Screening films with (110) faces that contain germanium for a target work function

Question: which of 13 films with (110) faces that contain germanium reaches a work function of 4.274 eV, to within 0.070 eV? Candidates are run one after another with PBEsol in GPAW. From earlier calculations, the candidates have the following values of mean nearest-neighbour distance:

```
candidate        crystal structure                    film  mean nearest-neighbour distance (Å)
Si2GeC(110)                 Pmn2_1                   9.2 Å                                2.006
BaGe2(110)                I4_1/amd                  10.0 Å                                2.754
Ru2SiGe(110)                P4/mmm                   6.3 Å                                2.494
CoPtSiGe(110)                 P4mm                   9.3 Å                                2.359
WSiGe(110)                    I4mm                  18.4 Å                                2.578
VWSi2Ge2(110)               P4/mmm                   9.1 Å                                2.537
ScGe(110)                     Cmcm                  11.1 Å                                2.649
NiGe(110)                     Pnma                   7.2 Å                                2.286
AlCoIrGe(110)                    –  8 Å, Ge at the surface                                2.499
Ni2SiGe(110)                  Pmm2                   9.0 Å                                2.322
ZrPtGe(110)           half-Heusler                   6.5 Å                                2.582
NiRu2Si2Ge(110)             P4/mmm                   4.2 Å                                2.436
CaBe2Ge2(110)               P4/nmm                   4.0 Å                                2.394
```

Earlier results for films with (110) faces that contain germanium show that those with a larger mean nearest-neighbour distance mostly have a smaller work function. This helps decide which candidate to try next. A first calculation for Ni2SiGe(110) gives a work function of 4.758 eV. Since that is too high, we pick NiRu2Si2Ge(110), whose mean nearest-neighbour distance is larger at 2.436 Å. Its result is 4.942 eV. NiRu2Si2Ge(110) didn't behave as the rule of thumb suggests, and the result drifted from the target. Other factors besides the mean nearest-neighbour distance matter here, and we keep going. Since that is too high, we pick ZrPtGe(110), whose mean nearest-neighbour distance is larger at 2.582 Å. Its result is 4.120 eV. Drawing a straight line through the last two points, the target should sit near a mean nearest-neighbour distance of 2.555 Å. VWSi2Ge2(110) is nearest among those left, with 2.537 Å, and comes out at 4.314 eV. This is the crystal the search was after, found after four runs.